The search covers 11 crystals of space group Cmmm that contain oxygen. The goal is a Debye temperature of 696 K, within 10 K. Each candidate is calculated in turn with rigid-ion Morse in LAMMPS 22 Jul 2025. The candidates and their mean nearest-neighbour distances from earlier calculations are listed in the table.

| candidate | mean nearest-neighbour distance (Å) |
|---|---|
| SrCaZr2O6 | 2.1854 |
| Ba3Ti2SnO9 | 2.1626 |
| TiSnO4 | 1.9713 |
| TiGeO4 | 1.9065 |
| BaSr2Ti3O9 | 2.1293 |
| TiSiO4 | 1.8408 |
| SnSiO4 | 1.8422 |
| Sr3Zr2SnO9 | 2.2208 |
| BaCa2Ti3O9 | 2.0938 |
| SiGeO4 | 1.8345 |
| BaSr2Zr3O9 | 2.2511 |

Earlier results on crystals of space group Cmmm that contain oxygen give a trend. Where the mean nearest-neighbour distance is larger, the Debye temperature is mostly lower. The choice of candidate follows it.

TiGeO4 goes first and gives 821 K. That is too high. The next candidate has a larger mean nearest-neighbour distance. It is BaCa2Ti3O9, at 2.0938 Å, and it gives 650 K. The value is too low. So the next pick is TiSnO4, whose mean nearest-neighbour distance is smaller, at 1.9713 Å. It gives 691 K. This is the crystal sought. The search took three runs.